r2SCAN calculations in VASP locate the strain along [001] under uniaxial stress that gives Cu3Au (Cu3Au type) a volume per atom of 13.066 Å³, within 0.004 Å³. The available runs cover 0, +1, +2 and +3 % and no settings in between.

The first run, at 0 %, gives 13.047 Å³. The current result is too low, and stretching a crystal usually gives it more volume. The search therefore tries +2 % next and obtains 13.098 Å³. From the last two runs, a linear estimate gives about +0.7 %. The closest setting is +1 %, and it gives 13.067 Å³. The result lies within the tolerance, which ends the search after three runs.